Determination of the thickness of a film with (0001) faces at which AlGaO3 (R-3) attains a target electron affinity

Calculations with HSE06@PBE in GPAW were used to find the thickness of a film with (0001) faces that brings the electron affinity of AlGaO3 (R-3) to 2.677 eV within 0.010 eV. The calculations used crystal structures that had been relaxed with PBE. Within this data set, the setting takes the values 4.5, 8.9, 13.4 and 17.9 Å only.

The initial calculation at 4.5 Å yields 2.816 eV. A value that is too high at the very end of the range leaves only the settings on one side to be tried, and the search accordingly moved to 13.4 Å, where the result was 2.619 eV. The target is bracketed by the runs at 4.5 Å and 13.4 Å. A run at 8.9 Å, between them, yields 2.672 eV. The result agrees with the target of 2.677 eV within the tolerance, so no further runs were made.

All runs are summarized in the table below, in the sequence in which they were carried out.

```
thickness (Å)  electron affinity (eV)
4.5                             2.816
13.4                            2.619
8.9                             2.672
```